Determination of the biaxial strain in the (001) plane required for a target mean nearest-neighbour distance in ScTaPb2O6 (Pmm2)

For ScTaPb2O6 (Pmm2), the biaxial strain in the (001) plane required to bring the mean nearest-neighbour distance to 2.064 Å, within 0.001 Å, was established by a series of MACE-MPA-0 calculations with MACE 0.3.16. Only the settings -1, -0.5, 0, +0.5 and +1 % could be sampled in the calculations.

The search was started at 0 %, where 2.068 Å was found. The value obtained so far was too high. Since stretching a crystal usually moves its atoms apart, the search moved to -0.5 %, which gave 2.064 Å. This result agrees with the target within the tolerance, so that no further runs were required.